Identification among sheets that contain selenium of a crystal with a given ionisation energy

This entry records the search for a crystal, among 15 sheets that contain selenium, with an ionisation energy of 5.971 eV, within 0.060 eV. The ionisation energy is calculated with HSE06@PBE in GPAW, one candidate at a time. Relaxation of the crystal structures had been carried out beforehand with PBE+D3(BJ).

The band gap of each candidate is known from earlier calculations and is listed below.

```
candidate                        form  band gap (eV)
ZnCd3Se4                 single layer          2.881
WSe2                         2 layers          1.766
GeAsSe                       3 layers          2.280
Sb2Se3                       3 layers          1.225
Bi2Se3                       2 layers          0.852
Bi2Te2Se                     3 layers          0.606
In2Sb2Te3Se3                 2 layers          0.727
Hf3Se5S                      2 layers          1.272
WMoSe4                       5 layers          1.339
GaSe          turned 180°, Se over Ga          2.260
HfPtSe4                      2 layers          0.979
Bi2TeSe2         parallel, Se over Se          1.442
GaIn2Se2S                single layer          2.324
Ta2Se5                       2 layers          1.431
SrSbSe3                  single layer          2.111
```

Previous results for sheets that contain selenium suggest that the ionisation energy is mostly higher when the band gap is larger, and the candidates are chosen accordingly. The initial calculation, for Bi2Se3, returns 5.773 eV. This lies below the target. With its larger band gap of 0.979 eV, HfPtSe4 is calculated next and gives 5.553 eV. The result for HfPtSe4 moved away from the target, contrary to the rule of thumb, which shows that the band gap alone does not decide the outcome. The search continues. With the value too low, Bi2TeSe2 is chosen next for its larger band gap of 1.442 eV. The calculation returns 5.949 eV. The result is within the tolerance, and the search ends with this crystal.